For RbYS2 (R-3m), I searched for the biaxial strain in the (0001) plane that gives a volume per atom of 26.69 Å³, within 0.04 Å³. The runs used PBEsol in Quantum ESPRESSO 7.5. I can only run it at -0.8, 0, +0.8 and +1.6 %.

The first run, at +1.6 %, gives 26.99 Å³.
Right now the value is too high. Since stretching a crystal usually gives it more volume, I moved to +0.8 %. The value there is 26.70 Å³.
That is close enough to the target of 26.69 Å³, and I stopped there.